**The thickness of a film with (010) faces needed for a chosen minimum direct gap in MgSiN2 (Pna2_1)**

For MgSiN2 (Pna2_1), which thickness of a film with (010) faces brings the minimum direct gap to 3.082 eV, within 0.010 eV? We calculate it with PBE, using Quantum ESPRESSO. Any run has to use one of 6.5, 9.7, 13 and 16.2 Å. Settings in between are not available.

At 6.5 Å the result is 2.961 eV. The first run used a setting at the end of the range. Its result was too low. Only settings on one side remain. The next run uses 13 Å. It gives 3.173 eV.

With the target between 6.5 Å and 13 Å, we pick 9.7 Å in the middle range and get 3.088 eV. That lands within the tolerance around the target 3.082 eV, and we stop.